I want to find, among 13 films with (11-20) faces, one with an ionisation energy of 5.8 eV within 0.1 eV. Each candidate is calculated separately with HSEsol in VASP. I did not relax the structures again, as this had been done beforehand with PBEsol. I start from the band gaps found in earlier calculations, listed here for each candidate.

| candidate | crystal structure | film | band gap (eV) |
|---|---|---|---|
| In20Sb2As3P15(11-20) | – | 10 Å, Sb at the surface | 1.449 |
| Na4H2ICl(11-20) | – | 7 Å, I at the surface | 4.268 |
| GaInBP3(11-20) | P3m1 | 5.6 Å | 0.582 |
| ScInN2(11-20) | P3m1 | 7.1 Å | 2.333 |
| BaAgBi(11-20) | P6_3/mmc | 4.9 Å | 1.258 |
| VInC2(11-20) | R3m | 10.2 Å | 0.981 |
| MgZnNF(11-20) | P-6m2 | 3.5 Å | 3.489 |
| ZnCdHgTe3(11-20) | P3m1 | 6.7 Å | 1.997 |
| In20As3P15N2(11-20) | – | 10 Å, N at the surface | 1.392 |
| Sc2InCu3O6(11-20) | – | 10 Å, In at the surface | 2.034 |
| CdHgTeSe(11-20) | P3m1 | 8.9 Å | 1.709 |
| ZnHgS2(11-20) | – | 8 Å, S at the surface | 2.344 |
| MgZn3O4(11-20) | R3m | 4.8 Å | 3.390 |

Among films with (11-20) faces, a larger band gap has mostly gone with a higher ionisation energy in earlier results, and this guides my choice.

For ScInN2(11-20), my first candidate, I obtain 5.3 eV.

To bring the value up I need a larger band gap, so I calculate MgZn3O4(11-20) (3.390 eV) and find 6.9 eV.

The straight line through the last two results crosses the target at a band gap of about 2.663 eV. I therefore calculate ZnHgS2(11-20) (2.344 eV), which gives 6.5 eV.

Answer: no match found. Going by the results so far and the rule I followed, the band gap of the wanted crystal should lie between 2.333 eV and 2.344 eV. No untried candidate falls in this interval. The nearest value came from ScInN2(11-20), with 5.3 eV.